**Finding the thickness of a film with (11-20) faces that gives Mg4Se3S (P-6m2) a chosen minimum direct gap**

Runs in GPAW 26.7.0 with PBEsol are used to find the thickness of a film with (11-20) faces at which the minimum direct gap of Mg4Se3S (P-6m2) comes to 2.31 eV, to within 0.01 eV. The structures had been relaxed beforehand with r2SCAN. Calculations are limited to 4.5, 6.7, 8.9 and 11.1 Å.

The first run, at 8.9 Å, gives 2.28 eV.

This falls short, but a single run gives no direction. A second run, at 4.5 Å, gives 2.64 eV.

With the target between the results at 4.5 Å and 8.9 Å, the run at 6.7 Å comes next and gives 2.31 eV.

This lies close enough to the target of 2.31 eV, and the search stops after three runs.

Each run is listed below in the order it was done.

| thickness (Å) | minimum direct gap (eV) |
|---|---|
| 8.9 | 2.28 |
| 4.5 | 2.64 |
| 6.7 | 2.31 |